We have 11 crystals of space group R3m and want the one whose band gap is 1.12 eV, within 0.10 eV. Each candidate gets its own HSE06@PBE calculation in GPAW, one after another. Before any of this, the structures had been relaxed with a different method, r2SCAN.

The table below gives the mean atomic mass, which we already have for each candidate.

| candidate | mean atomic mass (u) |
|---|---|
| SrZrO2 | 52.7 |
| NaGeI3 | 95.3 |
| Zn2TeSe | 84.3 |
| GaAlP2 | 39.7 |
| GeSnTeS | 87.8 |
| MgHgSe2 | 95.7 |
| Na3SbSeS3 | 45.7 |
| KLiNb2O6 | 32.8 |
| KAsCO | 35.5 |
| HfSiGe4N8 | 43.5 |
| CsIO3 | 61.6 |

What guides the choice is a trend in earlier results for crystals of space group R3m: where the mean atomic mass is higher, the band gap is mostly smaller. First up is GaAlP2, which gives 2.27 eV. The result is too high, so a crystal with a higher mean atomic mass comes next: CsIO3, with a mean atomic mass of 61.6 u. It gives 4.18 eV. The result for CsIO3 moved away from the target, against the rule of thumb, so the mean atomic mass isn't the whole story. Still, the search goes on. We're above the target, so we pick MgHgSe2, whose mean atomic mass of 95.7 u is higher. That gives 1.06 eV. With 1.06 eV, MgHgSe2 meets the target of 1.12 eV. The search took three runs.